Goal: a density of 4.977 g/cm³ (within 0.020 g/cm³) for Co3NiSi8 (C2/m), to be reached by adjusting the biaxial strain in the (100) plane. All runs used PBE in CP2K. Runs were possible only at -1.5, 0, +1.5 and +3 %.

Started at +1.5 %. Result: 4.837 g/cm³. The value so far was too low. Since stretching a crystal usually lowers its density, the next run used −1.5 %, on the side this pointed to, and gave 5.023 g/cm³. Since the target fell between the runs at −1.5 % and +1.5 %, a run at 0 % was made next. Result: 4.934 g/cm³. The search stopped without success. Runs at the neighbouring settings −1.5 % and 0 % fell on either side of the target, 4.977 g/cm³, both outside the tolerance. 0 % was the closer, with 4.934 g/cm³. By linear interpolation the target corresponded to about −0.7 %.